At which shear strain between [010] and [100] does the band gap of Cd10Se9S (Cm) reach 1.342 eV, within 0.008 eV? Calculations with HSE06@PBE in GPAW answer this. The geometries come from an earlier relaxation with PBEsol. The calculations can be done at 0, +1.5, +3 and +4.5 % only.

The search begins at +4.5 %, with a result of 1.322 eV.
The search started from an extreme setting. That run gave a value that was too low. All remaining settings therefore lie on one side. The next choice was +3 %, which gave 1.361 eV.
The search ends without a match. The settings +3 % and +4.5 % are neighbours, and the target of 1.342 eV lies between their results. Neither result is within the tolerance. The closest is +3 %, with 1.361 eV. A straight line between the two results reaches the target at about +3.7 %.